Finding the pressure at which B6PN5 (P-6m2) reaches the wanted mean nearest-neighbour distance

The question was what pressure brings the mean nearest-neighbour distance of B6PN5 (P-6m2) to 1.524 Å, give or take 0.001 Å. I searched for the answer with MACE-MPA-0+D3(BJ) in MACE. Of all the settings, only 0, 2, 4 and 8 GPa are open to me for runs.

At 0 GPa, the first result was 1.531 Å. The last result was too high, and since pressure usually brings the atoms closer together, 2 GPa was the sensible next setting. That run gave 1.528 Å. The last two runs, joined by a straight line, point to about 4.7 GPa. I went with 4 GPa, the closest I could do, which gave 1.526 Å. I was heading the right way but hadn't reached the target, so I tried 8 GPa next. The result was 1.521 Å. I ended without a setting that works. 4 GPa and 8 GPa are adjacent settings whose results bracket 1.524 Å, yet both miss the tolerance. 4 GPa comes closest at 1.526 Å, and interpolating linearly puts the target near 5.6 GPa.